Among 11 films with (100) faces, we look for one with an ionisation energy of 7.00 eV, to within 0.09 eV. Each candidate is calculated in turn with PBE, using VASP.

Before choosing, we list the mean nearest-neighbour distance of each candidate, which earlier calculations have already provided.

```
candidate         crystal structure    film  mean nearest-neighbour distance (Å)
ZrHfTi2O8(100)                I-4m2  10.2 Å                               1.8664
MgBe2Pb2S5(100)                C2/m  12.9 Å                               2.2905
Al2GaSb2As(100)                Imm2   4.3 Å                               2.5118
Si3GeO8(100)                   Cmmm   9.1 Å                               1.7609
LiAgF2(100)                  Pmn2_1   9.4 Å                               1.9552
GaInAsP(100)                 Pmn2_1   8.3 Å                               2.4418
Al3Ga2As3P2(100)               Imm2   4.0 Å                               2.3516
Al2GaIn2Sb5(100)               Imm2   6.8 Å                               2.7258
Sc2Al3GaN6(100)                C2/m   9.1 Å                               1.9742
BeO(100)                   P4_2/mnm  11.6 Å                               1.5919
MgHg2Te2Se(100)               I-4m2   6.9 Å                               2.7392
```

Among films with (100) faces, a larger mean nearest-neighbour distance has mostly gone with a lower ionisation energy in earlier results. We use this to decide which candidate to try. The first candidate is Al3Ga2As3P2(100), and its ionisation energy comes out as 5.61 eV. Too low. The next candidate, ZrHfTi2O8(100), has a smaller mean nearest-neighbour distance of 1.8664 Å and gives 7.03 eV. This is the crystal we were looking for, and the search ends here.